The question was which of 11 crystals of space group Cm that contain phosphorus had a formation energy of -0.3998 eV/atom, within 0.0100 eV/atom. We calculated the formation energy one candidate at a time, with PET-MAD-S 1.6 in UPET 0.3.1. Each candidate came with a known mean atomic mass, shown below.

```
candidate,mean atomic mass (u)
Al5In2Sb3AsP3,64.12
Al2GaIn2P5,50.82
Ga2In2Sb2AsP,89.81
Al4Sb2AsP,57.17
GaB3P4,28.26
Al4As3P,45.46
Ga4SbAsP2,67.19
LiPSe2,48.96
Al2InAsP2,50.94
Al4SbAsP2,45.82
GaIn2As2P,80.03
```

Earlier results for crystals of space group Cm that contain phosphorus showed a pattern. Those with a higher mean atomic mass mostly had a higher formation energy. This guided the choice. First came Ga4SbAsP2. Its formation energy was -0.3782 eV/atom. Above the target. A crystal with a lower mean atomic mass was needed. We took Al5In2Sb3AsP3 (64.12 u), which gave -0.4025 eV/atom. That was within the tolerance, so this crystal was the one sought. No more crystals were tried.